The task is to determine the biaxial strain in the (100) plane that brings the mean nearest-neighbour distance of Li2AgCl3 (Immm) to 2.5622 Å ± 0.0009 Å, by calculations with PBEsol in SIESTA. Calculations are available only at 0, +0.8, +1.6 and +2.4 %.

Starting at +1.6 %, the calculation returns 2.5730 Å.
It is established that stretching a crystal usually moves its atoms apart. With the value so far too high, the search continues at +0.8 %. The result is 2.5670 Å.
A linear estimate from the last two results puts the target near +0.16 %. The closest setting available, 0 %, gives 2.5618 Å.
With 2.5618 Å at 0 %, the requirement is satisfied. In total, three runs were made.